The workflow varies the biaxial strain in the (111) plane for CsPbBr3 (cubic perovskite). It stops when the calculated strain normal to the plane is within 0.30 % of 2.83 %. All runs use PBE in GPAW 26.7.0. Only the settings -2, -1, +1 and +2 % are available for runs.

The starting setting is -1 %. The calculated value there is 1.31 %.
The current value is too low. It is known that a crystal that is stretched in a plane usually gets thinner across it. The search therefore moves to -2 %, which gives 2.66 %.
The result matches the target of 2.83 % within the tolerance. No further runs are needed.